Task: among 10 crystals that contain lutetium, find one with a band gap of 1.1 eV, within 0.2 eV. Each candidate is calculated separately with r2SCAN in VASP 6.6.1. Structures were not relaxed with the method used here but earlier, with PBE.

Known in advance is the mean atomic mass of each candidate, as listed here:

\begin{tabular}{lrr}
\hline
candidate & structure & mean atomic mass (u) \\
\hline
La3LuO6 & P3m1 & 68.8 \\
LuScO3 & I4/mcm & 53.6 \\
LuFePt & Imma & 142.0 \\
Lu2Ge2O5 & P-3m1 & 63.9 \\
Ce2LuYO6 & Pm & 64.0 \\
Lu6CdAu & Pm-3 & 169.9 \\
LuNi4Sn & F-43m & 88.1 \\
LuInCu2 & Heusler & 104.2 \\
LuScSi2O7 & C2 & 35.3 \\
LuYSc2O6 & Pm & 45.0 \\
\hline
\end{tabular}

In earlier results for crystals that contain lutetium, crystals with a higher mean atomic mass mostly show a smaller band gap. That is the rule used here to select candidates.

We start with Ce2LuYO6. Its band gap comes out as 0.6 eV. Too low. A lower mean atomic mass is needed, so LuScO3 (53.6 u) is next, giving 1.8 eV. Next, a linear estimate from the last two results gives a mean atomic mass of about 59.7 u, so Lu2Ge2O5 (63.9 u) is calculated. It gives 1.0 eV. The result for Lu2Ge2O5 is 1.0 eV, which meets the target. That makes three runs in all.